A value of the biaxial strain in the (001) plane is looked for at which the minimum direct gap of LaInO3 (Pnma) lies within 0.02 eV of 2.72 eV. The calculations are done in VASP with PBEsol. Calculations can be run only at the following settings: -1.2, 0, +1.2 and +2.4 %.

The first run is made at 0 %, and a value of 2.87 eV is obtained. Here the result lies too high. To find out which way to go, a second run is needed, and it is made at +1.2 %. A value of 2.78 eV is obtained.

A linear estimate from the last two runs puts the target at about +2.0 %. Since the nearest setting that can be used is +2.4 %, the next run is made there. It gives 2.69 eV. For the target of 2.72 eV, the two neighbouring settings +1.2 % and +2.4 % bracket the value, but each misses it by more than the tolerance. The closest result is therefore taken: 2.69 eV, obtained with +2.4 %. A linear estimate places the target at about +2.0 %.